### Which of the crystals of space group P3m1 has the wanted density

Among 10 crystals of space group P3m1, I looked for one with a density of 7.7 g/cm³, within 0.1 g/cm³. I calculated the density with PBE+D3 in CP2K 2026.2, one candidate at a time.

The mean atomic mass of each candidate was already known. I list it below.

```
candidate  mean atomic mass (u)
Al6AsP5                      33
Hg2SeS                      128
ZnCdTe2                     108
GaAlSb2                      85
In2SbAs                     107
In2SbP                       96
Ga3As2P                      65
AlGaBP3                      33
Sn2TeSeS2                    85
Zn5SnS6                      53
```

Earlier results show that, among crystals of space group P3m1, a higher mean atomic mass mostly goes with a higher density. This guided which candidate I tried next.

First I calculated Sn2TeSeS2 and got 5.3 g/cm³. To bring the value up, I turned to a crystal with a higher mean atomic mass. That was Hg2SeS, at 128 u, which gave 7.7 g/cm³. With this result within the tolerance, the search is over after two runs, and this is the crystal I was after.